Using PBE in Quantum ESPRESSO 7.5, we calculate the lattice parameter c of 8 crystals of space group Pmn2_1 that contain arsenic one at a time until one reaches 5.735 Å, within 0.020 Å. The following list gives the known mean atomic mass for all candidates.

| candidate | mean atomic mass (u) |
|---|---|
| Ga2AsN | 57.1 |
| In2AsN | 79.6 |
| FeSbAs | 84.2 |
| GaAlAs2 | 61.6 |
| TiAlPdAs | 64.0 |
| ScAlAsP | 44.5 |
| Cu3AsS4 | 49.2 |
| MnCoAs2 | 65.9 |

To decide which candidate to try, we rely on earlier results for crystals of space group Pmn2_1 that contain arsenic, in which those with a higher mean atomic mass mostly also have a larger lattice parameter c.

1. We start with Ga2AsN and obtain a lattice parameter c of 5.883 Å.
2. The value is too high. A lower mean atomic mass should help, so we take Cu3AsS4, whose mean atomic mass is 49.2 u, and obtain 6.188 Å.
3. This goes against the rule of thumb, since Cu3AsS4 lands further from the target. Other things than the mean atomic mass matter too, and the search carries on. Since the result is above the target, we turn to a crystal with a lower mean atomic mass, namely ScAlAsP (44.5 u). It gives 5.753 Å.

This crystal satisfies the target of 5.735 Å, which ends the search.